The aim was to find the biaxial strain in the (0001) plane at which the density of Al4GaAs4P (R3m) reached 3.889 g/cm³, within 0.010 g/cm³. Calculations with GFN1-xTB in tblite were used to answer this. Only the settings -2, -1, 0, +1 and +2 % were available for the runs.

Starting at 0 %, the calculated value was 3.838 g/cm³. Because stretching a crystal usually lowers its density, a result that was too low indicated which side to search next. The workflow ran -2 % and obtained 3.946 g/cm³. A straight line through the last two runs reached the target at about -0.9 %. The nearest setting available was -1 %, which gave 3.892 g/cm³. This was within the tolerance of the target, and the search ended after three runs.